**Tuning the volume per atom of Ge2Sb2Te5 (Cm) by share of Sb replaced by Bi**

Calculations with PBE in CP2K 2026.2 are used to find the share of Sb replaced by Bi that brings the volume per atom of Ge2Sb2Te5 (Cm) to 33.991 Å³, within 0.070 Å³. Calculations can be done at 0, 25, 50, 75 and 100 % and at no other setting.

The search begins at 100 %, with a result of 34.305 Å³.

A value that is too high at the outermost setting leaves a single direction open. The search therefore continues with 50 % and obtains 33.545 Å³.

By a linear estimate from the last two runs, the target lies at about 79 %. The next run is at 75 %, the nearest available setting, and gives 34.000 Å³.

The result lies close enough to 33.991 Å³, so the search stops after three runs.